Target: a volume per atom of 24.328 Å³ for Ge3PbSe4 (Cm), within 0.070 Å³. Calculations with PBEsol in GPAW search over biaxial strain in the (010) plane. Only the settings -2, -1, 0, +1 and +2 % are available for runs.

Starting at -1 % gives 23.281 Å³. It is known that stretching a crystal usually gives it more volume. With the current value too low, the next setting is 0 %, giving 23.627 Å³.

A linear estimate from the last two runs puts the target near +2.0 %. The closest setting, +2 %, yields 24.280 Å³. That meets the target of 24.328 Å³ within tolerance. The search stops here, after three runs.